TiVSi2Ge2 (F222): setting the mean nearest-neighbour distance by shear strain between [001] and [100]

Calculations in MACE 0.3.16 with MACE-MPA-0 are used here. They should find the shear strain between [001] and [100] at which TiVSi2Ge2 (F222) reaches a mean nearest-neighbour distance of 2.566 Å, within 0.001 Å. Each run must use one of the listed settings. These are 0, +1.12, +2.25 and +3.38 %.

At +3.38 %, the first run gives 2.550 Å. Because the first run sat at the end of the range and came out too low, only one side can be searched. +2.25 % is tried next. It yields 2.558 Å.

The linear estimate from the last two runs is +1.1 %. Nearest to that is +1.12 %, which gives 2.566 Å. This is within the tolerance. The search ends.